**Setting biaxial strain in the (001) plane so that AuPdSn8 (C222) has the wanted density of states near the Fermi level**

Target: a density of states near the Fermi level of 0.395 states/eV per atom for AuPdSn8 (C222), with a tolerance of 0.005 states/eV per atom. The setting to vary is the biaxial strain in the (001) plane, and the calculations use PBE in CP2K 2026.2. We can only run the calculations at -2, -1, 0, +1 and +2 %.

First setting: 0 %. Result: 0.435 states/eV per atom. That is too high. One run does not show which way to go, so a second run follows at +2 %. It gives 0.488 states/eV per atom. Wrong direction. Going to the other side, at −2 %, gives 0.394 states/eV per atom. This meets the target of 0.395 states/eV per atom within the tolerance. The search is complete. The runs, interpolated, would give exactly 0.395 states/eV per atom at about −1.95 %.

Below is the full list of runs, kept in the order in which they were done.

\begin{tabular}{lr}
\hline
strain (\%) & DOS within 0.2 eV of the Fermi level (states/eV per atom) \\
\hline
0 & 0.435 \\
2 & 0.488 \\
-2 & 0.394 \\
\hline
\end{tabular}